Picking out one of the crystals of space group R3m that contain nitrogen with a given volume per atom

We have 12 crystals of space group R3m that contain nitrogen and want the one whose volume per atom is 20.953 Å³, within 0.600 Å³. Each candidate gets its own GFN1-xTB calculation in tblite 0.8.0, one after another.

Each candidate's mean atomic mass is already available, as listed here:

\begin{tabular}{lr}
\hline
candidate & mean atomic mass (u) \\
\hline
Al4As3N & 43 \\
In4As3N & 87 \\
GaB4N5 & 18 \\
AlIn4P4N & 62 \\
Al3In2As4N & 62 \\
GaB3P2N2 & 24 \\
In4AsP2N & 76 \\
GaB3As2N2 & 35 \\
B4As3N & 35 \\
Ga7As5N2 & 64 \\
HfSi4PbN8 & 44 \\
Ga4As3N & 65 \\
\hline
\end{tabular}

For crystals of space group R3m that contain nitrogen, earlier results show that the mean atomic mass and the volume per atom mostly rise together, with a higher mean atomic mass going along with a larger volume per atom, and that guides the search.

1. Our first pick is HfSi4PbN8. It comes out at 10.531 Å³.
2. The value is too low. The next choice is therefore In4AsP2N, which has a higher mean atomic mass of 76 u, and its result is 24.433 Å³.
3. The linear estimate from the last two results is a mean atomic mass of about 68 u. Of those left, Ga4As3N is nearest, with 65 u, and it comes out at 21.146 Å³.

This is the one we wanted, and the search ends after three runs.